## The bulk modulus of crystals of space group Immm: a screening study

Which of 12 crystals of space group Immm has a bulk modulus of 55 GPa, within 8 GPa? We calculate the bulk modulus with MACE-MPA-0 in MACE 0.3.16, one candidate at a time. From earlier calculations we already know the mean nearest-neighbour distance of every candidate, as the following table shows.

```
candidate    mean nearest-neighbour distance (Å)
Ba3LaBi2                                   3.586
ZrTa4C5                                    2.236
Y2TaNbO8                                   2.037
Sc4Al3N7                                   2.128
Si3GeSn4O16                                1.866
Hf3Ti2C5                                   2.239
Co4Pd                                      2.436
ZrVB4                                      1.986
GaIn2N3                                    2.230
NiPd2Si6                                   2.391
Co4Rh                                      2.454
GePb2Se2S                                  2.900
```

Among crystals of space group Immm, a larger mean nearest-neighbour distance has mostly gone with a lower bulk modulus in earlier results. This guides which candidate to try next.

The first candidate is Co4Pd, and its bulk modulus comes out as 182 GPa. This is too high, so we move to a crystal with a larger mean nearest-neighbour distance: GePb2Se2S, with 2.900 Å. It gives 51 GPa. With this result inside the tolerance, the search stops here, after two runs.